## Solution: choosing the biaxial strain in the (010) plane that gives In8AsP7 (Cm) its wanted mean nearest-neighbour distance

Problem: at which biaxial strain in the (010) plane does the mean nearest-neighbour distance of In8AsP7 (Cm) reach 2.560 Å, within 0.002 Å? Calculations with GFN1-xTB in tblite answer this. At settings other than -3, -2, -1 and 0 %, no runs are possible.

The first run, at 0 %, gives 2.586 Å. Next step: -1 %, chosen because the value is too high and stretching a crystal usually moves its atoms apart. This run gives 2.573 Å. A straight line through the last two runs reaches the target at about -2.0 %. The nearest available setting is -2 %, which gives 2.561 Å. The search therefore ends here, after three runs, with a result close enough to 2.560 Å.